Among 10 films with (010) faces, we seek one whose ionisation energy equals 9.065 eV within 0.100 eV, evaluating the candidates one after another with LAK in VASP. Before these calculations, the structures had been relaxed with PBE. Values of the band gap from earlier calculations are available for all candidates and appear in the table that follows.

| candidate | crystal structure | film | band gap (eV) |
|---|---|---|---|
| AlGaIn2As4(010) | Cm | 4.2 Å | 2.1 |
| CuAgS(010) | Cmcm | 13.7 Å | 0.7 |
| Al4SbAsP2(010) | Cm | 10.1 Å | 1.2 |
| SnS(010) | Pnma | 8.0 Å | 1.4 |
| CaMgF4(010) | Cmmm | 7.1 Å | 6.5 |
| TaTlS3(010) | Pnma | 7.1 Å | 2.5 |
| K2TaAgS4(010) | Fddd | 16.9 Å | 2.2 |
| Ge3TeSeS(010) | Cm | 6.0 Å | 1.0 |
| SiGeO4(010) | Cmmm | 6.2 Å | 3.1 |
| MgSiN2(010) | Pna2_1 | 16.2 Å | 3.5 |

Earlier results for films with (010) faces show that those with a larger band gap mostly have a higher ionisation energy, and this guided the choice of candidates.

For the first candidate, SnS(010), the calculation gives 5.216 eV.

This is too low, so a crystal with a larger band gap comes next: CaMgF4(010), whose band gap is 6.5 eV. It gives 9.045 eV.

Its value matches the target of 9.065 eV within the tolerance, so this crystal is the one the search was looking for.